**A target density among crystals that contain iron**

Using AM05 in Quantum ESPRESSO 7.5, we calculate the density of 11 crystals that contain iron one at a time until one comes to 17.353 g/cm³, within 0.200 g/cm³.

The mean atomic mass needs no new calculation. The values for all candidates are these:

| candidate | structure | mean atomic mass (u) |
|---|---|---|
| VFeSb | half-Heusler | 76.2 |
| TiGaFeCo | F-43m | 58.1 |
| FeNi2Pt | P-3m1 | 92.1 |
| VFe | CsCl type | 53.4 |
| FeW3 | Fm-3m | 151.8 |
| TiInFeCo | F-43m | 69.4 |
| FeNi3 | Cu3Au type | 58.0 |
| FeCo | CsCl type | 57.4 |
| FeRh | CsCl type | 79.4 |
| FePd3 | Cu3Au type | 93.8 |
| FeCo3 | Cu3Au type | 58.2 |

Among crystals that contain iron, a higher mean atomic mass has mostly gone together with a higher density in earlier results. This helps us decide which candidate to try. FeRh goes first, with a density of 10.143 g/cm³. Since this falls short, the next candidate should have a higher mean atomic mass. We take FeW3, with 151.8 u, and get 17.353 g/cm³. This is the crystal we were looking for, and the search ends here.